Calculations at the PBE+D3(BJ) level with Quantum ESPRESSO were used to find the biaxial strain in the (0001) plane for which the Poisson's ratio of MgH2O2 (P-3m1) equals 0.187 to within 0.002. No runs are possible at settings other than 0, +1, +2 and +3 %.

The first calculation, performed at 0 %, yielded 0.198. The first run sat at the edge of the available settings and exceeded the target. The search therefore moved inward to +2 %, where the result was 0.178. Linear estimation from the last two runs gives approximately +1.1 %. The calculation was therefore performed at +1 %, the nearest setting available, and gave 0.188. The target of 0.187 is thus met within the tolerance, and the search was concluded after three runs.

The table below gives all of the preceding runs, arranged in the order of their execution.

```
strain (%)  Poisson's ratio
0                     0.198
2                     0.178
1                     0.188
```